Which strain along [0001] under uniaxial stress gives ScHf3 (P6_3/mmc) a density of 10.687 g/cm³, within 0.009 g/cm³? To find out, we ran PBE calculations in VASP at several settings. We were able to run the calculations at -1.6, -0.8, 0, +0.8 and +1.6 %, and at no other settings.

At 0 %, the starting point, the result is 10.644 g/cm³.

Because stretching a crystal usually lowers its density, a result that is too low tells us which side of the range to try next. We therefore choose −0.8 % and obtain 10.688 g/cm³.

Since this matches the target of 10.687 g/cm³ within the tolerance, no further runs are needed.

An interpolation between the calculated points places the exact value of 10.687 g/cm³ near −0.782 %.